## Finding the biaxial strain in the (100) plane at which In3Pt3Sn2 (Pmm2) reaches a given density

A value of the biaxial strain in the (100) plane is looked for at which the density of In3Pt3Sn2 (Pmm2) lies within 0.006 g/cm³ of 10.605 g/cm³. The calculations are done in MACE with MACE-MPA-0. The choice of settings is limited, since a run can be set up only at -1, -0.5, 0, +0.5 and +1 %.

A value of 10.530 g/cm³ is found in the first run, which is made at +0.5 %. The result obtained so far is too low. This can be corrected by using the fact that stretching a crystal usually lowers its density. On that basis -0.5 % is chosen, giving 10.587 g/cm³.

The next setting is found with a straight line through the last two runs, which meets the target at about -0.82 %. At -1 %, the nearest setting available, a value of 10.605 g/cm³ is obtained. The difference from the target, 10.605 g/cm³, is now within the tolerance, so the search can be ended.